### Candidate search for a given effective hole mass among crystals that contain selenium

Which of 8 crystals that contain selenium has an effective hole mass of 3.7 mₑ, within 0.1 mₑ? The effective hole mass is calculated with GLLB-SC in GPAW 26.7.0 for one candidate at a time. The calculations use structures relaxed earlier with HSE06+D3.

Band gap from earlier calculations, by candidate:

```
candidate  structure  band gap (eV)
Bi4P2Se3       P-3m1           0.79
PH2SeC8F3        P-1           2.27
HfSe2      CdI2 type           1.18
SeCO             R3m           6.38
H3SeC4        P2_1/c           3.67
GaSe           P-6m2           1.84
SnSe2         P6_3mc           1.29
Bi4Sb2Se3      P-3m1           0.94
```

Guide for the choice: in earlier results on crystals that contain selenium, those with a larger band gap mostly had a larger effective hole mass. PH2SeC8F3 is calculated first: 2.8 mₑ. That is too low. Next comes a crystal with a larger band gap: H3SeC4, at 3.67 eV. It gives 3.7 mₑ. This crystal satisfies the search for 3.7 mₑ. Total: two runs.